The question was which of 10 crystals that contain indium had a band gap of 1.3 eV, within 0.1 eV. We calculated the band gap one candidate at a time, with HSE06 in VASP 6.6.1. Before any of this, the crystal structures had been relaxed with PBEsol.

We already had the mean atomic mass for each candidate, as the table below shows.

```
candidate    structure  mean atomic mass (u)
LiIn3P2Te2       P-4m2                  83.6
NaIn3P2Te2       P-4m2                  85.6
MgIn2Te4           I-4                 109.2
AlIn2P3           P3m1                  58.3
InAu4Sb          F-43m                 170.7
AlIn2As3         I-4m2                  80.2
ScInN2            Pmmn                  46.9
Al3InSb4          Amm2                  85.4
AlGa4In3Sb8         Cm                 101.5
GdInO3           P-3m1                  64.0
```

We relied on a trend from earlier results for crystals that contain indium: a higher mean atomic mass mostly came with a smaller band gap. Our first calculation was for AlGa4In3Sb8 and gave a band gap of 0.5 eV. It was too low, so we went for a crystal with a lower mean atomic mass. That was GdInO3, at 64.0 u, and it came out at 2.8 eV. A straight line through the last two results put the target at a mean atomic mass of about 88.5 u. Of the crystals left, NaIn3P2Te2 came nearest, with 85.6 u, and it gave 1.3 eV. So this crystal was the one, and the search ended.